Matching a required interlayer binding energy within a set of sheets that contain sulfur

Calculations with PBE+D3(BJ) in GPAW were run on one candidate at a time to find which of 14 sheets that contain sulfur had an interlayer binding energy of 0.332 J/m², within 0.010 J/m².

The following values of layer spacing, one per candidate, came from earlier calculations.

```
candidate                         form  layer spacing (Å)
TaS2             turned 180°, S over S              6.490
NbS2       parallel, S over a deeper S              5.753
ZrSeS             parallel, Se over Se              5.905
Ga2SeS             parallel, S over Se              8.486
In2S3               parallel, S over S              9.624
ZrS2             turned 180°, S over S              6.269
GaS          parallel, S over a hollow              7.727
SnS2                parallel, S over S              6.593
HfS2                parallel, S over S              6.332
BiSbTe2S        turned 180°, Te over S              9.884
TiS2                parallel, S over S              6.134
PtS2       parallel, S over a deeper S              4.788
PtSeS          turned 180°, Se over Se              5.195
AlInCdS4         turned 180°, S over S             13.227
```

In earlier results for sheets that contain sulfur, a lower interlayer binding energy was mostly found where the layer spacing was larger. This trend guided the search.

1. For the first candidate, HfS2, the calculated interlayer binding energy was 0.259 J/m².
2. The result was below the target, so the next candidate had a smaller layer spacing. This was PtSeS (5.195 Å), which gave 0.510 J/m².
3. A straight line through the last two results gave about 6.001 Å for the layer spacing at the target. The candidate left closest to this was ZrSeS, at 5.905 Å, and it gave 0.408 J/m².
4. The result was above the target, so the next candidate had a larger layer spacing. This was ZrS2 (6.269 Å), which gave 0.269 J/m².
5. Being too low, the value called for a crystal with a smaller layer spacing. TiS2, at 6.134 Å, was chosen and gave 0.337 J/m².

This crystal was within the tolerance of the target, and the search ended after five runs.